The task is to find the share of In replaced by Al at which GaIn2Sb2P (I-4m2) has a band gap of 0.620 eV, give or take 0.020 eV. We use r2SCAN in the unnamed plane-wave code and try one setting after another. Only 25, 50, 75 and 100 % are available as settings for the runs, and any answer must be chosen from among them.

At 25 %, the starting point of the search, the result is 0.274 eV.

Since the first run sat at the edge of the available settings and its value was too low, all remaining candidates lie on one side. Of these, 75 % comes next, and it gives 0.618 eV. That result is close enough to the target, 0.620 eV, and the search ends after two runs.